### Pressure as a handle on the lattice parameter c of MgPbS2 (P3m1)

For MgPbS2 (P3m1), we want the pressure that gives a lattice parameter c of 7.6757 Å within 0.0100 Å. Calculations with PET-MAD-S 1.6 in UPET 0.3.1 settle this. We can run the calculations at 0, 2, 4 and 8 GPa, and at no other settings.

Starting at 0 GPa, we get 7.7734 Å. Because pressure usually shortens the lattice parameters, a value that is too high calls for 2 GPa next. This run gives 7.6800 Å. The run at 2 GPa gives 7.6800 Å, which meets the target of 7.6757 Å. This took two runs.